The task is to find, among 13 crystals of space group Cm, one whose Young's modulus is 38.0 GPa, within 2.0 GPa. Candidates are calculated one after another with SevenNet-l3i5+D3(BJ) in SevenNet.

From earlier calculations, the formation energy of each candidate is already known:

| candidate | formation energy (eV/atom) |
|---|---|
| MgZn4CdO6 | -1.575 |
| Hf2SnSe4S2 | -1.094 |
| Bi2Sb2Te2Se3S | -0.284 |
| Bi2Sb2TeSe3S2 | -0.346 |
| Ga6TeSe5 | -0.514 |
| HfSn2Se4S2 | -0.752 |
| Zr2Se3S | -1.393 |
| Al3In5As4P4 | -0.290 |
| WMo2Se3S3 | -0.819 |
| In6Se5S | -0.507 |
| Cs3Rb5O4 | -1.051 |
| Al2GaIn3Sb6 | -0.049 |
| ScTaNbAlO8 | -2.956 |

We choose candidates with one rule in mind: in earlier results for crystals of space group Cm, those with a higher formation energy mostly had a lower Young's modulus. The first candidate is Hf2SnSe4S2, with a Young's modulus of 48.7 GPa. The last value is too high. A higher formation energy points to HfSn2Se4S2, at -0.752 eV/atom, which gives 43.9 GPa. Following a straight line through the last two points, we look for a formation energy near -0.332 eV/atom. That leads to Bi2Sb2TeSe3S2 (-0.346 eV/atom), with a result of 39.0 GPa. This is the crystal we were looking for, so the search ends here.